The question now is at which thickness of a film with (100) faces the ionisation energy of SrClF (P4/nmm) reaches 7.88 eV, to within 0.06 eV. I answer it with vdW-DF2 calculations in SIESTA 5.4.2. I should add that the structures themselves were relaxed earlier with PBE, not with the method used for these values. The runs I have available cover 4.2, 6.2, 8.3 and 10.4 Å and nothing in between.

My first calculation is at 8.3 Å. It gives 6.70 eV. So far the result is too low, but one point alone does not show the direction. At 4.2 Å I obtain 7.88 eV. This is near enough to 7.88 eV, and the search is finished.